A search among films with (11-20) faces that contain selenium for a chosen minimum direct gap

The question was which of 11 films with (11-20) faces that contain selenium had a minimum direct gap of 2.0 eV, within 0.1 eV. The minimum direct gap was calculated with r2SCAN in the unnamed code, one candidate at a time.

The mean nearest-neighbour distance of each candidate was known from earlier calculations and is listed in the following table.

| candidate | crystal structure | film | mean nearest-neighbour distance (Å) |
|---|---|---|---|
| Be4CdSe2S3(11-20) | R3m | 3.6 Å | 2.08 |
| ZnCdSeS(11-20) | R3m | 6.0 Å | 2.41 |
| Zn2BeTeSe2(11-20) | P3m1 | 6.0 Å | 2.32 |
| Cd2TeSe(11-20) | P3m1 | 9.1 Å | 2.66 |
| InHgPSe(11-20) | R3m | 8.4 Å | 2.51 |
| Pb5Te2Se2S(11-20) | R3m | 6.6 Å | 2.80 |
| MgSe(11-20) | wurtzite | 10.6 Å | 2.53 |
| ZnCdSe2(11-20) | R3m | 6.2 Å | 2.46 |
| GeSn4Te4Se(11-20) | R3m | 4.3 Å | 2.84 |
| Cd5TeSeS3(11-20) | R3m | 8.5 Å | 2.54 |
| Sc2SeC(11-20) | R3m | 7.6 Å | 2.20 |

Earlier results for films with (11-20) faces that contain selenium had shown that those with a larger mean nearest-neighbour distance mostly had a smaller minimum direct gap, and this guided the choice.

1. A first calculation, for Pb5Te2Se2S(11-20), gave a minimum direct gap of 1.0 eV.
2. The value lay below the target. The next candidate therefore had a smaller mean nearest-neighbour distance: MgSe(11-20), with 2.53 Å, which gave 3.5 eV.
3. A straight line through the two most recent results met the target at a mean nearest-neighbour distance of about 2.69 Å. Since Cd2TeSe(11-20) came nearest with 2.66 Å, it was taken next and gave 1.9 eV.

With this, the crystal in question had been found, and the search concluded.